The aim here is to find the biaxial strain in the (001) plane at which the mean nearest-neighbour distance of CdSe (zinc blende) reaches 2.6238 Å, within 0.0010 Å. Calculations with bond-order in LAMMPS provide the answer. Because runs can only be performed at -1, 0, +1 and +2 %, the question comes down to choosing among these settings.

At 0 %, the opening run comes out at 2.6171 Å. So far the result is too low. Physics offers a guide here: stretching a crystal usually moves its atoms apart. Following that hint, the next run uses +2 % and yields 2.6315 Å.

A linear estimate from the last two runs points to roughly +0.9 %, so the next run uses the nearest available setting, +1 %, and yields 2.6241 Å. The result sits close enough to the target to count as a hit, and the search finishes after three runs.

For reference, all of these runs are collected here in the sequence in which they were made.

```
strain (%)  mean nearest-neighbour distance (Å)
0                                        2.6171
2                                        2.6315
1                                        2.6241
```